## Dependence of the band gap of Mg2HgTe2Se (I-4m2) on the biaxial strain in the (001) plane and search for a target value

Runs at different values of the biaxial strain in the (001) plane were performed with HSE06@PBE in GPAW 26.7.0 in order to bring the band gap of Mg2HgTe2Se (I-4m2) to 1.584 eV, within 0.002 eV. Prior to these calculations, all structures had been relaxed with PBEsol. Runs can be carried out at 0, +1.2, +2.4 and +3.6 % and at no other settings.

The search is started at 0 %, which yields 1.590 eV.

With the first run placed at the extreme setting and its value too high, all remaining candidates lay on one side. Of these, +2.4 % was calculated next and yielded 1.571 eV.

The straight line through the two latest values crosses the target at roughly +0.8 %. Accordingly, +1.2 % is chosen as the nearest available setting, and 1.585 eV is obtained.

This is within the tolerance of the target, 1.584 eV, and the search was ended after three runs.

All runs described above are listed in the following table in the order in which they were performed.

\begin{tabular}{lr}
\hline
strain (\%) & band gap (eV) \\
\hline
0 & 1.590 \\
2.4 & 1.571 \\
1.2 & 1.585 \\
\hline
\end{tabular}